Worked example: which of the gallium vacancies has the wanted defect formation energy

We are given 12 gallium vacancies. We look for one whose defect formation energy equals 3.6 eV to within 0.2 eV. Each candidate is calculated separately with PET-OMat-S in UPET 0.3.1.

Earlier calculations give the outward shift of the neighbours of each candidate. The table below lists these values.

| candidate | crystal structure | defect | mean outward shift of neighbours (Å) |
|---|---|---|---|
| Ga2In2AsP3 | R3m | Ga vacancy (next to 4 P), cell of 31 atoms | -0.087 |
| AlGa4PN4 | R3m | Ga vacancy (site 1 of 4), cell of 29 atoms | 0.030 |
| Ba2GaSnP | P2_1/m | Ga vacancy, cell of 29 atoms | -1.918 |
| Ga2InN3 | P3m1 | Ga vacancy (site 1 of 4), cell of 35 atoms | 0.323 |
| Ga3AsP2 | I-4m2 | Ga vacancy (next to 2 As and 2 P), cell of 29 atoms | -0.244 |
| AlGa3Sb2As2 | Pmm2 | Ga vacancy (site 2 of 4), cell of 31 atoms | -0.332 |
| Ga2TeS2 | I4_1md | Ga vacancy, cell of 29 atoms | -0.272 |
| GaCu3 | P6_3/mmc | Ga vacancy, cell of 23 atoms | -0.035 |
| Zr4AlGaC2 | P-6m2 | Ga vacancy, cell of 31 atoms | -0.010 |
| Ga2Se3 | Cc | Ga vacancy (site 2 of 2), cell of 29 atoms | -0.358 |
| AlGa2N3 | P3m1 | Ga vacancy (site 2 of 4), cell of 47 atoms | 0.186 |
| GaCuO2 | R-3m | Ga vacancy, cell of 27 atoms | 0.201 |

We can use a trend found in earlier results for gallium vacancies. In these crystals, the defect formation energy is mostly higher where the outward shift of the neighbours is larger. That guides our choice.

A first calculation for the Ga vacancy in Ga2InN3 yields a defect formation energy of 6.6 eV. That value is too high. A smaller outward shift of the neighbours should help, so we try the Ga vacancy in AlGa3Sb2As2 (-0.332 Å). The result is 1.8 eV. The linear estimate gives an outward shift of the neighbours of -0.086 Å. The best match left is the Ga vacancy in Ga2In2AsP3, at -0.087 Å. The calculation gives 3.7 eV. That is close enough to 3.6 eV. This crystal is our answer.